We want the strain along [11-20] under uniaxial stress at which BN (P6_3/mmc) has a uniaxial stress of 15.149 GPa, within 2.000 GPa. To find it, runs are made with rev-vdW-DF2 in Quantum ESPRESSO. A run may be requested at -2, -1, +1 and +2 %, but not at any other setting.

Starting at +1 %, we obtain 8.141 GPa. So far the result is too low. Given that more stretching needs more tensile stress, the setting on the side indicated is +2 %, and it yields 15.897 GPa. Since this is close enough to 15.149 GPa, the search ends at this point.